The aim is to find the biaxial strain in the (0001) plane at which the volume per atom of TlBiSe2 (R-3m) reaches 29.27 Å³, within 0.04 Å³. This is determined with r2SCAN+rVV10 calculations in VASP. Runs are available at -1, 0, +1 and +2 % and at no intermediate or further settings.

The first calculation is done at +2 % and gives 30.04 Å³. Because stretching a crystal usually gives it more volume, a value that is too high indicates which side to search. The next setting was +1 %, and the result was 29.80 Å³. The straight line through the two most recent results crosses the target at about -1.2 %. At -1 %, the nearest setting available, the result is 29.29 Å³. This is within the tolerance, so the search ends after three runs.

All runs described above are summarised in the following table in chronological order.

| strain (%) | volume per atom (Å³) |
|---|---|
| 2 | 30.04 |
| 1 | 29.80 |
| -1 | 29.29 |